Picking from crystals of space group P4/mmm by shear modulus

Candidates are 13 crystals of space group P4/mmm. Want shear modulus at 41.2 GPa, within 3.0 GPa. SevenNet-0 in SevenNet 0.13.0, one at a time.

Formation energy of the candidates, from earlier calculations:

```
candidate,formation energy (eV/atom)
Sr3Ru2SnO9,-1.913
NbMoSi4,-0.499
Al2RhRu,-0.930
CeLuSn6,-0.449
TiTaCo6,-0.268
Mn6AlGaC2,-0.200
Sr2TaSnO6,-2.571
Al5CoNi4,-0.667
SrSnSO2,-1.628
Sr3HfSn2O9,-2.620
InAg2Ge,0.100
ZrHfGe2,-0.669
Ba2ZrRuO6,-2.512
```

Among crystals of space group P4/mmm, earlier results link a higher formation energy to a lower shear modulus in most cases. The choice follows this.

First candidate: InAg2Ge. Shear modulus: 2.4 GPa. Under target, so lower formation energy next. Candidate SrSnSO2, formation energy -1.628 eV/atom. Result: 58.0 GPa. Linear estimate: formation energy near -1.106 eV/atom. Nearest remaining candidate is Al2RhRu, at -0.930 eV/atom. Got 57.5 GPa. Too high. Next comes TiTaCo6, whose formation energy is higher at -0.268 eV/atom. Its result is 59.6 GPa. Wrong direction with TiTaCo6, despite its formation energy. Keep searching. Over target, so higher formation energy next. Candidate Mn6AlGaC2, formation energy -0.200 eV/atom. Result: 39.9 GPa. That matches the target of 41.2 GPa. This is the crystal we looked for.